At which share of In replaced by Sc does GaInO3 (P6_3/mmc) have a band gap of 5.105 eV, within 0.070 eV? To find out, we run HISS+SOC calculations in the unnamed plane-wave code at several settings. The crystal structures had been relaxed beforehand with a different method, HSE06. Here the available settings are 0, 25, 50, 75 and 100 %, and results exist for no others.

A first calculation at 25 % yields 4.686 eV. The result falls short of the target, and one run cannot tell us which way to go. A second run at 75 % gives 5.420 eV.

On a straight line through the last two points, the target lies at about 54 %. The closest setting we can use is 50 %, and there the result is 5.095 eV. This is within the tolerance, so the search ends here after three runs.